### Searching crystals that contain barium for a set density of states near the Fermi level

Which of 12 crystals that contain barium had a density of states near the Fermi level of 0.625 states/eV per atom, within 0.020 states/eV per atom? We calculated one candidate after another with LDA in Quantum ESPRESSO.

From earlier calculations, the candidates had the following values of mean nearest-neighbour distance:

```
candidate         structure  mean nearest-neighbour distance (Å)
BaPt2           cubic Laves                                 2.93
BaRh2           cubic Laves                                 2.89
BaCaVO4                I4mm                                 2.08
BaFeO3     cubic perovskite                                 2.09
BaTaO3     cubic perovskite                                 2.19
BaSi2                P6/mmm                                 2.70
Ba2CuO3                Immm                                 2.16
BaSrNb2O6             Fm-3m                                 2.18
Ba2TiNbO6             Fm-3m                                 2.16
BaNbO3     cubic perovskite                                 2.19
BaFe2S4                I4/m                                 2.24
BaRh2P2              I4/mmm                                 2.52
```

The choice was guided by earlier results for crystals that contain barium: a larger mean nearest-neighbour distance mostly went with a higher density of states near the Fermi level.

The search began with Ba2TiNbO6, at 0.202 states/eV per atom. This was too low, so the next candidate had a larger mean nearest-neighbour distance: BaRh2P2, at 2.52 Å. It gave 0.622 states/eV per atom. It met the target of 0.625 states/eV per atom, so no further crystals were examined.